# Determination of the biaxial strain in the (110) plane that gives Zn2SeS (P-4m2) a specified band gap

For Zn2SeS (P-4m2), the biaxial strain in the (110) plane is sought at which the band gap equals 1.638 eV within a tolerance of 0.001 eV. The band gap is calculated with PBE+D3(BJ) using GPAW 26.7.0. Calculations are available only at -1.5, -0.75, 0, +0.75 and +1.5 %.

The first run, at +0.75 %, gives 1.575 eV.
The value is too low, and one run alone does not indicate the direction of change. A second run at 0 % is therefore made, giving 1.637 eV.
This is within the tolerance of the target, and the search ends here.